# Search for a given mean nearest-neighbour distance in crystals that contain germanium

One candidate at a time, MACE-MPA-0 runs in MACE 0.3.16 look for a crystal among 12 crystals that contain germanium with a mean nearest-neighbour distance of 2.5149 Å, within 0.0300 Å.

Below, the mean atomic mass of each candidate, known in advance.

| candidate | structure | mean atomic mass (u) |
|---|---|---|
| LaCo2Ge2 | I4/mmm | 80 |
| Ti2Pt2SiGe | Pmn2_1 | 98 |
| Si2Ge3Pb2C | Pmm2 | 88 |
| ZrHfCo4Si3Ge | Amm2 | 66 |
| Si2GeO6 | C222 | 25 |
| GeSnS4 | I-4 | 53 |
| SiGe7 | C2/m | 67 |
| GeSn2S3 | P-3m1 | 68 |
| Al2Ga2PdGe | R3m | 62 |
| Mg2ZrGeO6 | R3 | 31 |
| SiGe7 | P-4m2 | 67 |
| HfSiGeSnO8 | I-4m2 | 44 |

Earlier results for crystals that contain germanium show that a higher mean atomic mass mostly goes with a larger mean nearest-neighbour distance, which guides the choice. First up is Si2GeO6, at 1.6364 Å. Since the result falls short of the target, the next candidate is chosen with a higher mean atomic mass. This is LaCo2Ge2, with a mean atomic mass of 80 u, and its calculation yields 2.5343 Å. With this result the search has found its crystal, after two runs.